**A target formation energy among crystals of space group Pm**

This search asks which of 14 crystals of space group Pm has a formation energy of -0.554 eV/atom, within 0.060 eV/atom. We calculate the formation energy with AM05 in SIESTA, one candidate at a time. Earlier calculations supply these values of the mean nearest-neighbour distance for the candidates:

```
candidate,mean nearest-neighbour distance (Å)
Cs3TlPb4Br12,3.1098
Cs2GeSnCl6,2.6674
Zn5Cd3O8,1.9958
CoNi3SiGe3,2.3131
Nb2W3C2N3,2.1839
CsRbP2H4O8,1.4640
Rb2PNO6,1.6798
HfTa2NbV2C4,2.1283
ZnBe3SeO3,1.7400
Ta3NiSi4,2.4055
ZrTiWMoO8,1.9801
Na2PNO6,1.5734
Ta2W3C2N3,2.1886
Co2Ni2Si3Ge,2.2739
```

For crystals of space group Pm, earlier results link a larger mean nearest-neighbour distance to a higher formation energy in most cases, and the choice of the next candidate follows this trend.

First, we calculate Nb2W3C2N3 and obtain -0.779 eV/atom. That is too low, so the next candidate has a larger mean nearest-neighbour distance: CoNi3SiGe3, at 2.3131 Å. It gives -0.393 eV/atom. A linear estimate from the last two results places the target near a mean nearest-neighbour distance of 2.2592 Å. The closest remaining candidate is Co2Ni2Si3Ge, at 2.2739 Å, which yields -0.546 eV/atom. The result falls within the tolerance of the target, so this crystal is the one sought, found after three runs.